This search looks for the pressure at which Zn3Cu3S5O (P3m1) has a lattice parameter c of 17.222 Å, within 0.020 Å. Each run uses PBE+D3(BJ) in Quantum ESPRESSO 7.5. Runs are available only at 0, 1, 2 and 3 GPa.

The search starts at 0 GPa. The result is 17.403 Å. So far the result is too high. Because pressure usually shortens the lattice parameters, the search moved to 2 GPa. That run gave 17.106 Å. From a straight line through the last two runs, the target lies at about 1.2 GPa. At 1 GPa, the nearest setting, the result is 17.230 Å. This is within the tolerance of the target, so the search stops.